For a set of 14 crystals that contain iridium, a candidate with a density of states near the Fermi level of 0.67 states/eV per atom, within 0.04 states/eV per atom, was sought. The calculations were performed with VASP 6.6.1 and revTPSS, one candidate at a time. Values of the mean nearest-neighbour distance are available from earlier calculations for all candidates and are collected in the following table.

```
candidate       structure  mean nearest-neighbour distance (Å)
AlGaIr2            P4/mmm                                2.598
LiIr              WC type                                2.641
Pt2Ir2SiGe3            Pm                                2.451
PtIrSi       half-Heusler                                2.433
PtIrW2               Pmm2                                2.724
LiGa2Ir           Heusler                                2.597
Al2RhIr            P4/mmm                                2.579
IrRu               P4/nmm                                2.680
LaIr3Si2           P6/mmm                                2.575
PtIr                 R-3m                                2.728
AlIr            CsCl type                                2.589
AgIrW2               Pmm2                                2.746
PtIr                 Cmmm                                2.670
LaIrGe             I4_1md                                2.671
```

For crystals that contain iridium, earlier results indicate that the density of states near the Fermi level is mostly higher when the mean nearest-neighbour distance is larger. This relation was applied in selecting the candidates.

The first candidate was AlIr, for which a density of states near the Fermi level of 0.28 states/eV per atom was obtained.

This result is too low, so a crystal with a larger mean nearest-neighbour distance was chosen next: IrRu, whose mean nearest-neighbour distance is 2.680 Å. It gave 0.87 states/eV per atom.

A straight line through the last two results put the target at a mean nearest-neighbour distance of about 2.649 Å. Of the candidates left, LiIr came nearest, at 2.641 Å, and gave 0.63 states/eV per atom.

Agreement within the tolerance was thereby obtained, and the search among the crystals was ended after three runs.